BN (P6_3/mmc): finding the shear strain between [1-100] and [0001] that gives the wanted minimum direct gap

Goal for BN (P6_3/mmc): find the shear strain between [1-100] and [0001] that gives a minimum direct gap of 4.54 eV, to within 0.01 eV. Runs are done in the unnamed plane-wave code at the rVV10 level. Calculations are limited to 0, +1.5, +3 and +4.5 %.

Run 1, at 0 %, yields 4.60 eV. Too high on the first run, which already used an extreme setting. The remaining choices all lie on one side. Trying +3 %: 4.47 eV. Straight-line estimate: +1.4 %. The run at +1.5 %, nearest to it, yields 4.54 eV. That is within the tolerance of the target, so the search stops here.